The aim is to find the strain along [001] under uniaxial stress for which AlGaO3 (Cm) has a band gap of 3.053 eV, to within 0.008 eV. Calculations with rev-vdW-DF2, carried out in CP2K, serve this purpose. The calculations rest on crystal structures obtained beforehand by relaxation with PBEsol. Calculations can be performed only at the following settings: -1.5, 0, +1.5 and +3 %.

At 0 %, the first run produces a value of 3.103 eV. The result lies above the target. Since one run alone does not show which way to go, a further calculation follows at −1.5 %. It yields 3.150 eV.

The last two runs, joined by a straight line, indicate the target at roughly +1.6 %. The closest setting that can be used is +1.5 %, where the result is 3.048 eV. With this result the target of 3.053 eV is met within the tolerance, and the search is complete.

The table that follows lists each run in the order in which it was made.

| strain (%) | band gap (eV) |
|---|---|
| 0 | 3.103 |
| −1.5 | 3.150 |
| 1.5 | 3.048 |